# Tuning the density of BaYCu2O5 (P4/mmm) by biaxial strain in the (001) plane

The question is which biaxial strain in the (001) plane brings the density of BaYCu2O5 (P4/mmm) to 6.717 g/cm³, with a tolerance of 0.009 g/cm³. It is answered with PET-OMAD-S calculations in UPET. The available settings are limited to -2.25, -1.5, -0.75 and 0 %.

At 0 %, the first calculation gives 6.593 g/cm³. The next run uses -0.75 % and gives 6.642 g/cm³. It was chosen because the value so far is too low and stretching a crystal usually lowers its density. From a straight line through the two latest points, the target lies at about -1.90 %. At -2.25 %, the nearest setting, the result is 6.736 g/cm³. Since the results at -2.25 % and -0.75 % bracket the target, -1.5 % is chosen next and gives 6.692 g/cm³. No setting meets the target. -2.25 % and -1.5 % are neighbouring settings whose results bracket 6.717 g/cm³, but neither lies within the tolerance. The closer one is -2.25 %, with 6.736 g/cm³. A straight line between the two results reaches 6.717 g/cm³ at about -1.93 %.

The table lists the runs above in the sequence in which they were made.

```
strain (%)  density (g/cm³)
0                     6.593
-0.75                 6.642
-2.25                 6.736
-1.5                  6.692
```